Goal: find the biaxial strain in the (110) plane that gives SnSe (rock salt) a density of 5.746 g/cm³, to within 0.020 g/cm³. Method: PET-OMat-S in UPET. Only -2.4, -1.2, 0, +1.2 and +2.4 % can be used as settings.

At -1.2 %, the first run gives 5.992 g/cm³. The value so far is too high. Since stretching a crystal usually lowers its density, the next setting is 0 %. It gives 5.911 g/cm³. The last two runs define a straight line. It meets the target at roughly +2.4 %. At +2.4 %, the nearest setting, we get 5.748 g/cm³. The result lies within the tolerance, so the search is over.